Among 13 crystals of four elements, which one reaches an effective electron mass of 0.346 mₑ within 0.050 mₑ? The effective electron mass is calculated for a single candidate at a time, using PBEsol in VASP. The geometries were not relaxed in this step, but earlier with r2SCAN. Before starting, we gather the minimum direct gaps of the candidates from earlier calculations, as shown in the table below.

```
candidate     structure  minimum direct gap (eV)
Ge2SnTe2Se         P3m1                    0.535
Ba2HfPbO6        P4/mmm                    0.787
Ba3GaPO7         P6_3mc                    3.293
HfAl2SnO6        P4/mmm                    2.168
YSc2In2N5          Imm2                    0.938
Hf2Si2SO7            Cm                    3.682
Mg3Zn2Cd3Se8         Pm                    1.144
MgHfAl2O6        P4/mmm                    2.960
Mg3Zn2Cd3Te8         Pm                    1.050
CaHfAl2O6        P4/mmm                    2.832
GaCuSiO4             Cc                    1.066
Ba3BPO7          P6_3mc                    3.478
Ba3AlPO7         P6_3mc                    3.373
```

Earlier results for crystals of four elements show that those with a larger minimum direct gap mostly have a larger effective electron mass, and we use this to guide the choice. The first candidate is Hf2Si2SO7, and its effective electron mass comes out as 1.545 mₑ. Too high, so we move to a smaller minimum direct gap and try Ge2SnTe2Se (0.535 eV). Its result is 0.314 mₑ. This crystal meets the target of 0.346 mₑ within the tolerance, which ends the search after two runs.